Which of 10 crystals of space group P3m1 has a basal-plane lattice thermal conductivity at 300 K of 54.44 W/(m K), within 3.00 W/(m K)? You calculate the basal-plane lattice thermal conductivity at 300 K for one candidate at a time with PET-MAD-S 1.6 in UPET 0.3.1. The table below lists the transverse speed of sound of each candidate, taken from earlier calculations.

| candidate | transverse speed of sound (km/s) |
|---|---|
| MgZn3Te2Se2 | 2.10 |
| Zn3CdTe2Se2 | 1.96 |
| Al3SbAsP | 3.19 |
| In3SbAsP | 2.12 |
| Si5Sn | 3.72 |
| Ga3SbAsP | 2.75 |
| AlIn2AsP2 | 2.70 |
| Si5Ge | 4.32 |
| B3SbAsP | 4.68 |
| GaInSbAs | 2.27 |

We pick candidates with a simple rule that holds for crystals of space group P3m1: a higher transverse speed of sound usually comes with a higher basal-plane lattice thermal conductivity at 300 K. AlIn2AsP2 comes first, with a basal-plane lattice thermal conductivity at 300 K of 35.98 W/(m K). To raise the value, you take Al3SbAsP, with a higher transverse speed of sound (3.19 km/s), and obtain 36.48 W/(m K). Since the value falls short of the target, Si5Sn comes next, with a higher transverse speed of sound of 3.72 km/s. It gives 54.47 W/(m K). The value is close enough to 54.44 W/(m K), so this crystal is the answer.